### Finding the share of Pd replaced by Ni that gives CuPd2Sn (Pmmm) a chosen Young's modulus

For CuPd2Sn (Pmmm) I look for the share of Pd replaced by Ni at which the Young's modulus comes to 131 GPa, within 2 GPa, using PBEsol calculations in the unnamed code. I can only run the calculation at 25, 62.5, 87.5 and 100 %, so I will restrict the search to these settings.

My first calculation is at 62.5 %. It gives 140 GPa. The value is too high. With only one run I cannot yet tell in which direction to move, so I make a second run at 25 %, which gives 132 GPa. At 25 %, with 132 GPa, the target of 131 GPa is met after two runs.